## Search among crystals that contain carbon for a chosen Debye temperature

The aim is to find, among 10 crystals that contain carbon, a crystal whose Debye temperature is 535.5 K to within 7.0 K. The Debye temperature was computed with PET-OMat-S in UPET 0.3.1, one candidate at a time. The table below gives the volume per atom for each candidate, as obtained in earlier calculations.

| candidate | volume per atom (Å³) |
|---|---|
| Ta5WC6 (C2/m) | 11.1 |
| TiTa5C3N3 (Imm2) | 11.8 |
| TiTa5C6 (P-3m1) | 11.1 |
| HfNb2CN2 (P3m1) | 11.5 |
| TaNbMoC2 (R3m) | 12.5 |
| Zr2VCN2 (P-3m1) | 11.4 |
| Zr5Al2C3 (R-3m) | 16.6 |
| NbCr3C4 (Pmmm) | 9.4 |
| CrAlMoC (P6_3mc) | 12.3 |
| Ta3VC2 (P3m1) | 13.2 |

For crystals that contain carbon, earlier results indicate that the Debye temperature is mostly lower where the volume per atom is larger. The choice of candidates follows this trend.

Starting with TiTa5C3N3, we obtain a Debye temperature of 515.7 K. This is below the target, so we turned to Zr2VCN2, whose volume per atom of 11.4 Å³ is smaller. Its result is 679.6 K. This is too high, so the next candidate should have a larger volume per atom. We chose HfNb2CN2, with a volume per atom of 11.5 Å³, which gives 539.9 K. With this result, the crystal is identified after three runs.